The density of SnSiO4 (P2) as a function of share of Si replaced by Ge

The aim is to find, by calculation with PBE in CP2K, the share of Si replaced by Ge for which the density of SnSiO4 (P2) equals 3.856 g/cm³ within 0.040 g/cm³. Calculations are available at 0, 33.3, 66.7 and 100 % and at no other settings.

At 33.3 %, the starting point, the result is 3.974 g/cm³. With only one value, and that one above the target, the direction of the next step is not yet known. A run at 100 % is therefore added, giving 4.389 g/cm³.

A straight line through the last two runs reaches the target at about 14 %. The nearest available setting is 0 %, which gives 3.771 g/cm³. Both 0 % and 33.3 %, adjacent in the list of settings, give results on opposite sides of the target of 3.856 g/cm³, and neither is close enough. The nearer is 0 %, with 3.771 g/cm³. Interpolating linearly between them gives about 14 %.